For Cd2SeS (R3m), the share of S replaced by Te giving a density of 5.76 g/cm³, within 0.02 g/cm³, was sought. The runs used PBEsol in VASP. Runs were available for 0, 25, 50, 75 and 100 %, and only for these.

Starting at 0 %, the calculation returned 5.27 g/cm³. With the first run at the end of the range and its value too low, only one direction was left to search. The run at 25 % followed and returned 5.41 g/cm³.

Moving in the same direction, the next run was at 75 %, which gave 5.65 g/cm³. A linear estimate from the last two runs put the target at about 98 %. The run was made at 100 %, the closest setting available, and gave 5.75 g/cm³. Since this met the target within the tolerance, the search was complete after four runs.